The aim is to find the shear strain between [1-100] and [11-20] at which In2Te3 (R-3m) has a mean nearest-neighbour distance of 2.905 Å, within 0.002 Å. The mean nearest-neighbour distance is calculated with r2SCAN+D3(BJ) in the unnamed plane-wave code. The settings at which a run can be performed are 0, +2.25, +4.5 and +6.75 %, and no intermediate values are available.

The first run, at 0 %, gives 2.931 Å. The first run used the outermost setting and gave a value that is too high. Only settings on one side remain, so the next run uses +4.5 %. It gives 2.904 Å. The result matches 2.905 Å within the tolerance. The search ends here. By interpolation, the value would equal 2.905 Å exactly at about +4.33 %.